## Tuning the effective electron mass of WMoO6 (P2_1/m) by biaxial strain in the (001) plane

WMoO6 (P2_1/m): vary biaxial strain in the (001) plane until the effective electron mass is 0.70 mₑ (tolerance 0.01 mₑ). Calculated with LDA using SIESTA 5.4.2. Relaxation was done separately, with rev-vdW-DF2. Runs are available only at 0, +0.75, +1.5 and +2.25 %.

Initial setting 0 %, result 0.48 mₑ. Result of the first run is below the target. That run already sat at the limit of the range, so the search can only move one way. +0.75 % gives 0.54 mₑ.

From a linear fit to the last two runs, target near +2.75 %. Closest setting +2.25 % gives 0.70 mₑ. Result 0.70 mₑ at +2.25 %, within tolerance. Search ends.